**Tuning the density of Ba2ZrTiO6 (P4/mmm) by pressure**

Calculations with rigid-ion Morse in LAMMPS are used to find a suitable pressure for Ba2ZrTiO6 (P4/mmm). The target is a density of 6.26 g/cm³. The tolerance is 0.02 g/cm³. Runs are possible only at the following settings: 0, 4, 8 and 16 GPa.

Run one uses 0 GPa. It yields 6.11 g/cm³.

The value so far is too low. Since pressure raises the density, the next setting is taken from the side this points to. That setting is 4 GPa. It gives 6.25 g/cm³. This value lies within the tolerance. The search is complete after two runs.